To identify, among 11 crystals that contain zirconium, a crystal with a volume per atom of 17.74 Å³ to within 0.30 Å³, PBEsol calculations in the unnamed code are carried out for one candidate after another.

For each candidate, the mean atomic mass is available beforehand, as shown below.

```
candidate,mean atomic mass (u)
Ba3Zr2TiO9 (P-3m1),52.4
ZrHf2NbN4 (Cmmm),74.6
ZrHf2SnPb4O12 (Amm2),79.4
ZrO2 (Pbca),41.1
ZrTiV2O8 (Cm),30.7
Zr3Al3PdRh2 (P-62m),74.1
Lu3ZrTe4 (Pm-3m),140.8
ZrHfO4 (R-3m),55.6
ZrTiN (Cmmm),51.0
ZrHf2N (Cmmm),115.6
Zr4Ti4Cu3Ag (I4mm),71.2
```

The choice is guided by earlier results for crystals that contain zirconium, in which the volume per atom is mostly larger where the mean atomic mass is higher.

1. We begin with ZrHf2SnPb4O12, which gives 14.09 Å³.
2. Being too low, the result points towards a higher mean atomic mass. The choice falls on ZrHf2N (115.6 u), which gives 17.19 Å³.
3. To raise the result, a candidate with a higher mean atomic mass is needed, and Lu3ZrTe4 (140.8 u) is calculated next, giving 25.83 Å³.

The results so far, read alongside the rule that has steered the search, suggest that the desired crystal should have a mean atomic mass between 115.6 u and 140.8 u. No untried candidate lies in this interval, so the search ends here after three runs, the closest result having been 17.19 Å³, for ZrHf2N.